Determination of the strain along [100] under uniaxial stress that gives FeNi4 (C2/m) a prescribed volume per atom

For FeNi4 (C2/m), the strain along [100] under uniaxial stress is sought at which the volume per atom equals 11.088 Å³, within 0.007 Å³. Calculations with PBE, carried out in VASP 6.6.1, provide the answer. Calculations can be performed only at the following settings: -0.8, 0, +0.8 and +1.6 %.

The search begins at 0 %, where the value obtained is 11.047 Å³. The value obtained so far is too low. Since stretching a crystal usually gives it more volume, the next run is made at +1.6 %, which gives 11.138 Å³. On a linear estimate from the preceding two runs, the target should be met near +0.72 %. The next run is at +0.8 %, the nearest setting available, and gives 11.092 Å³. This value lies within the tolerance, so no further runs are needed.